# Finding the biaxial strain in the (111) plane that gives Ba2ZrPbO6 (Fm-3m) the wanted strain normal to the plane

At which biaxial strain in the (111) plane does the strain normal to the plane of Ba2ZrPbO6 (Fm-3m) reach 1.7 %, within 0.2 %? I ran PBEsol calculations in VASP 6.6.1 to find out. The runs are limited to the following settings: -2, -1, +1 and +2 %.

First run at +2 %: −1.5 %.

A crystal that is stretched in a plane usually gets thinner across it. Given that the value is too low, +1 % is the sensible next setting, and it gives −0.8 %.

The last two runs, joined by a straight line, hit the target at roughly −2.6 %. −2 % is the nearest setting I can use, and it gives 1.7 %.

That meets the target of 1.7 % within the tolerance. The search is finished.